Finding a target linear thermal expansion coefficient at 300 K among crystals that contain zirconium

We look for a crystal with a linear thermal expansion coefficient at 300 K of 6.40 ×10⁻⁶/K within 0.10 ×10⁻⁶/K among 14 crystals that contain zirconium. Each candidate gets its own PBEsol calculation in VASP.

From earlier calculations we already know the Debye temperature of every candidate. The table collects these values.

| candidate | structure | elastic Debye temperature (K) |
|---|---|---|
| Zr2HfCN2 | I4/mmm | 635.7 |
| ZrSnS4 | I-4 | 143.6 |
| ZrTaN2 | P-3m1 | 620.0 |
| ZrTi3O8 | C222 | 502.9 |
| ZrTa3C4 | Pm-3m | 622.7 |
| ZrRu | CsCl type | 389.8 |
| ZrZnIr2 | Heusler | 321.8 |
| ZrCO4 | I4_1/amd | 750.1 |
| ZrTi2C3 | Immm | 819.0 |
| Zr2Fe | I4/mcm | 267.7 |
| ZrNb2B6 | R-3m | 900.6 |
| ZrNiRuSi2 | I-4m2 | 508.9 |
| Sc3ZrN4 | Pm-3m | 855.9 |
| ZrTi3C4 | Pm-3m | 854.7 |

Earlier results on crystals that contain zirconium guide the search. In that group, crystals whose Debye temperature is higher mostly have a smaller linear thermal expansion coefficient at 300 K.

A first calculation for ZrNb2B6 yields 5.23 ×10⁻⁶/K. Too low, so we turn to a lower Debye temperature and pick ZrTi3C4 (854.7 K). The result is 6.02 ×10⁻⁶/K. A linear estimate from the last two results suggests a Debye temperature of roughly 832.6 K. The closest remaining candidate is ZrTi2C3 (819.0 K), which yields 5.86 ×10⁻⁶/K. Contrary to the rule, ZrTi2C3 lands further from the target, so other factors besides the Debye temperature matter. We continue. We need a lower Debye temperature and take ZrCO4, with 750.1 K. It returns 4.48 ×10⁻⁶/K. ZrCO4 goes against the rule of thumb and moves away from the target. The Debye temperature alone does not decide, and we go on. Since the value is too low, we choose Zr2HfCN2, with a lower Debye temperature of 635.7 K, and obtain 5.72 ×10⁻⁶/K. Fitting a straight line to the last two results places the target at a Debye temperature of about 573.0 K. ZrTaN2, at 620.0 K, is the closest of those left, and its result is 6.37 ×10⁻⁶/K. With this the target 6.40 ×10⁻⁶/K is reached, and this crystal is our answer. The search uses six runs.